I search 9 crystals that contain niobium for a shear modulus of 32.8 GPa, allowing 5.0 GPa. One candidate at a time, I compute the shear modulus with PET-OMat-S in UPET 0.3.1. For each candidate I already know the formation energy from earlier calculations:

| candidate | formation energy (eV/atom) |
|---|---|
| ZrNb2IrSi4 (Pm) | -0.55 |
| TaNb2Ge6 (C222) | -0.31 |
| Nb2Cu (P4/mmm) | 0.64 |
| NbPt2Si3 (Pmc2_1) | -0.63 |
| Ta2Nb2CrN5 (P-6m2) | -1.00 |
| TaNbC (P2_1/m) | -0.57 |
| Nb2WCN2 (Amm2) | -0.74 |
| NbCo2Ru (P4/mmm) | -0.13 |
| NbGaNi2 (P4/mmm) | -0.30 |

I choose using a trend from earlier results for crystals that contain niobium: where the formation energy is higher, the shear modulus is mostly lower. My first choice is NbCo2Ru, which gives 114.4 GPa. To bring the value down I need a higher formation energy, so I calculate Nb2Cu (0.64 eV/atom) and find 29.7 GPa. With this I have found the crystal for the target of 32.8 GPa after two runs.